### Tuning the density of Al3NiRu (I4mm) by pressure

At which pressure does the density of Al3NiRu (I4mm) come to 6.09 g/cm³? The tolerance is 0.01 g/cm³. Runs are done with PET-OMat-S in UPET. The available settings are 0, 2.5, 5 and 7.5 GPa. No others can be run.

Starting point: 0 GPa. Result: 6.00 g/cm³. Current value: too low. Since pressure raises the density, the search moves toward 2.5 GPa. The run at 2.5 GPa gives 6.09 g/cm³. This is within the tolerance. The search ends here.